Among 11 crystals that contain gallium, we look for one with a Drude plasma energy of 6.71 eV, within 0.10 eV. The Drude plasma energy is calculated with PBE using GPAW, for one candidate after another. The following table shows the Fermi velocity of the candidates, as found in earlier calculations.

| candidate | structure | mean Fermi velocity (×10⁵ m/s) |
|---|---|---|
| HfGa2 | P6/mmm | 6.74 |
| Li2GaAu | F-43m | 10.19 |
| YGa2 | P6/mmm | 6.29 |
| Mg2GaPt | F-43m | 10.16 |
| ZrGa3 | I4/mmm | 7.18 |
| TiGa3 | I4/mmm | 5.41 |
| LuGa3 | Cu3Au type | 8.05 |
| TaGa2 | P6/mmm | 4.43 |
| LaGa2 | P6/mmm | 4.77 |
| YGa3 | Cu3Au type | 7.61 |
| Li2GaRh | F-43m | 7.61 |

The choice is guided by earlier results for crystals that contain gallium. In these, a higher Fermi velocity mostly comes with a higher Drude plasma energy.

For the first candidate, Li2GaRh, the Drude plasma energy is 6.33 eV. Below the target: a higher Fermi velocity is needed, and Mg2GaPt, at 10.16 ×10⁵ m/s, gives 6.73 eV. With 6.73 eV, Mg2GaPt reaches the target of 6.71 eV, after two runs in all.